We require a crystal, from 11 crystals of space group P-3m1, whose volume per atom is 30.42 Å³ (tolerance 0.50 Å³). Each candidate is calculated in turn with SIESTA at the vdW-DF-C09 level. Each candidate's mean atomic mass is known in advance, as shown here.

```json
[
  {"candidate": "BaAg2S2", "mean atomic mass (u)": 83},
  {"candidate": "Sc2GeSb2S7", "mean atomic mass (u)": 53},
  {"candidate": "Sn3Se2S", "mean atomic mass (u)": 91},
  {"candidate": "Y2GaInO6", "mean atomic mass (u)": 46},
  {"candidate": "Sc2Ge2O5", "mean atomic mass (u)": 35},
  {"candidate": "Ge5Se6S4", "mean atomic mass (u)": 64},
  {"candidate": "ZnNiBi2", "mean atomic mass (u)": 136},
  {"candidate": "YAl2Si2", "mean atomic mass (u)": 40},
  {"candidate": "ZrSnTe4", "mean atomic mass (u)": 120},
  {"candidate": "Mg3Sb2", "mean atomic mass (u)": 63},
  {"candidate": "Al2Se3", "mean atomic mass (u)": 58}
]
```

The selection draws on earlier results for crystals of space group P-3m1, in which a higher mean atomic mass has mostly been accompanied by a larger volume per atom.

We began with Mg3Sb2, which gives 26.33 Å³. The value falls short of the target. We therefore moved to Sn3Se2S, whose mean atomic mass is higher at 91 u, and obtained 26.38 Å³. This is below the target, so a crystal with a higher mean atomic mass was chosen next: ZrSnTe4, whose mean atomic mass is 120 u. It gives 30.67 Å³. That identifies the crystal sought. The search is complete after three runs.